# Selecting a crystal by Debye temperature from crystals of two elements

Candidates come from a set of 12 crystals of two elements, and PET-OMAD-S calculations in UPET 0.3.1 give the Debye temperature of each in turn until one reaches 304 K, within 10 K.

We already know the mean atomic mass of each candidate. The values follow.

```
candidate     structure  mean atomic mass (u)
CaCl2              Pbcn                    37
GeO2           P4_12_12                    35
ZrO2               Pnma                    41
CoSb3              Im-3                   106
Si7C              P-4m2                    26
SiPb3             P-4m2                   162
Al3Cu             P-3m1                    36
Ga2Au      antifluorite                   112
AuSb4              C2/c                   137
OsS2               Pnnm                    85
Nb4W5             P-3m1                   143
Pd3Ir        Cu3Au type                   128
```

The search draws on earlier results for crystals of two elements, which show that a higher mean atomic mass mostly comes with a lower Debye temperature.

The search begins with OsS2. Its Debye temperature comes out at 472 K. Too high, so we turn to Nb4W5, whose mean atomic mass of 143 u is higher. It gives 300 K. That identifies the crystal in question, which ends the search after two runs.